### Finding the pressure at which Mg5Zn3S8 (R3m) reaches a target mean nearest-neighbour distance

At which pressure does the mean nearest-neighbour distance of Mg5Zn3S8 (R3m) come to 2.564 Å, within 0.004 Å? This was determined from PBE calculations in VASP. Only the settings 0, 2.5, 5 and 10 GPa are accessible in the present set of runs.

Our initial setting of 0 GPa gives 2.587 Å.

At this stage the result was too high. It is known that pressure usually brings the atoms closer together, so 2.5 GPa was chosen next, giving 2.561 Å.

The result agrees with the target of 2.564 Å within the tolerance, so the search stopped here.

A value of exactly 2.564 Å corresponds, by interpolation, to roughly 2.21 GPa.